The mean nearest-neighbour distance of MoN (P6_3/mmc) is to be brought to 2.135 Å (tolerance 0.001 Å) by varying the biaxial strain in the (0001) plane. Each run uses PET-OMAD-S in UPET 0.3.1. Only the following settings are open for runs: -2, -1, 0, +1 and +2 %.

At +1 % the first run gives 2.152 Å. The value is too high. Stretching a crystal usually moves its atoms apart, so the search moves to 0 %, which gives 2.146 Å.

A straight line through the last two runs reaches the target at about −1.8 %. Nearest available setting −2 %: 2.135 Å. The run at −2 % gives 2.135 Å, which meets the target. Runs made: three runs.